## Biaxial strain in the (0001) plane required for a target density in LiCrPBr (P3m1)

Search over biaxial strain in the (0001) plane for LiCrPBr (P3m1). Goal: density 3.96 g/cm³ ± 0.01 g/cm³. Each run uses PBEsol in GPAW. The available settings are limited to 0, +1.5, +3 and +4.5 %.

At 0 % the result is 4.04 g/cm³.

Current result: too high. Because stretching a crystal usually lowers its density, the search moves to +1.5 %. Result: 3.96 g/cm³.

This meets the target of 3.96 g/cm³ within tolerance, so no further runs are needed.